### Screening films that contain aluminium for a target work function

This search covers 11 films that contain aluminium. It seeks a work function of 4.15 eV (tolerance 0.03 eV) and calculates it with PBEsol in VASP for one candidate at a time.

For each candidate, the mean nearest-neighbour distance from earlier calculations is as follows.

| candidate | crystal structure | film | mean nearest-neighbour distance (Å) |
|---|---|---|---|
| MgMn2AlGe2(001) | – | 13 Å, Al at the surface | 2.56 |
| Al7Pt6Si2(10-10) | – | 11 Å, Si at the surface | 2.46 |
| Al5Sb2P3(110) | – | 10 Å, Sb at the surface | 2.39 |
| AlIr2Si2(10-10) | P-3m1 | 7.1 Å | 2.37 |
| AlSnBrN2(100) | I-4m2 | 3.7 Å | 1.95 |
| Al4CoRh2Ru(110) | P4mm | 10.4 Å | 2.49 |
| TaAl2Pt(010) | Pmc2_1 | 11.3 Å | 2.64 |
| Al6Ga4Ni5(100) | – | 8 Å, Ga at the surface | 2.47 |
| AlFe2Ni3(110) | – | 10 Å, Al at the surface | 2.45 |
| AlCu(10-10) | R-3m | 6.4 Å | 2.49 |
| AlCo3(001) | – | 8 Å, Al at the surface | 2.42 |

Guide for films that contain aluminium, from earlier results: a larger mean nearest-neighbour distance mostly comes with a smaller work function.

The search starts with AlCo3(001), which gives 4.73 eV.

The result exceeds the target, so the search moves to a larger mean nearest-neighbour distance: TaAl2Pt(010) (2.64 Å) yields 4.09 eV.

Joining the last two results by a straight line points to a mean nearest-neighbour distance of about 2.62 Å. Among the rest, MgMn2AlGe2(001), at 2.56 Å, is closest. Its result is 4.68 eV.

After three runs, the search stops without a result. The results so far and the rule behind the search put the mean nearest-neighbour distance of the wanted crystal between 2.56 Å and 2.64 Å. No untried candidate lies in that range. The closest result was TaAl2Pt(010), with 4.09 eV.